The pressure is sought at which the mean nearest-neighbour distance of Mn2Sb2O5 (P-3m1) reaches 2.207 Å, within 0.001 Å. This is answered by calculations with rev-vdW-DF2 in VASP 6.6.1. Only the settings 0, 1.5, 3 and 4.5 GPa are available for runs.

At 0 GPa, a first value of 2.213 Å is obtained. 3 GPa is chosen next. The reason is that the current value is too high and pressure usually brings the atoms closer together. The run at 3 GPa gives 2.200 Å. The target is placed at about 1.4 GPa by a straight line through the last two runs. The run at 1.5 GPa, the nearest setting, gives 2.206 Å. This lies within the tolerance of the target. The search is finished after three runs.